We searched for the biaxial strain in the (0001) plane that brought the density of LiAlO2 (R-3m) to 3.24 g/cm³, to within 0.01 g/cm³, using PBE calculations in the unnamed code. Only a fixed set of settings was available for the simulations: -2.4, -1.2, 0, +1.2 and +2.4 %.

Starting at +2.4 %, the calculation returned 3.17 g/cm³. The value so far was too low. Since stretching a crystal usually lowers its density, the next run used 0 %, which gave 3.31 g/cm³. The last two runs, joined by a straight line, pointed to roughly +1.2 %. At +1.2 %, the closest setting on offer, the result was 3.24 g/cm³. With that, the target of 3.24 g/cm³ was met, and the search stopped.